Task: find the number of layers that brings the electron affinity of WSe2 (P6_3/mmc) to 3.108 eV. The result may deviate by 0.020 eV. We compute with HSE06@PBE in GPAW. A separate relaxation with rev-vdW-DF2 gave the crystal structures. We can run the calculation at 1, 2, 3 and 5 layers, and at no other setting.

The first run is at 2 layers. It gives 3.362 eV.
Too high. A single run cannot show the direction. The next run is at 3 layers. It yields 3.458 eV.
The value moved away from the target. So we switch sides and run at 1 layer. The result is 3.104 eV.
The result is close enough to 3.108 eV. No further run is needed.